I want the Fermi velocity of ScNi (CsCl type) to come to 6.42 ×10⁵ m/s, within 0.01 ×10⁵ m/s, and I search for the pressure that achieves this with PBEsol calculations in PySCF. You can choose among 0, 4, 8 and 12 GPa, since these are the settings at which runs can be done.

My first run, at 0 GPa, gives 6.23 ×10⁵ m/s.

Too low on the first run, at a setting that cannot be pushed further: so the remaining candidates all lie on one side. The next run uses 8 GPa and gives 6.41 ×10⁵ m/s. This is within the tolerance of the target, so I stop here after two runs.